The question addressed here is what strain along [110] under uniaxial stress gives Ba2ZrSnO6 (P4/mmm) a volume per atom of 15.04 Å³, to within 0.02 Å³. Each step is a calculation with MACE-MPA-0, carried out in MACE. The available settings are limited to -2, -1, 0, +1 and +2 %.

Starting at -1 %, the value obtained is 14.96 Å³.

The value so far is too low. Since stretching a crystal usually gives it more volume, the next run used 0 %, which gave 15.04 Å³. The value is accepted, being within the tolerance, and the search ends.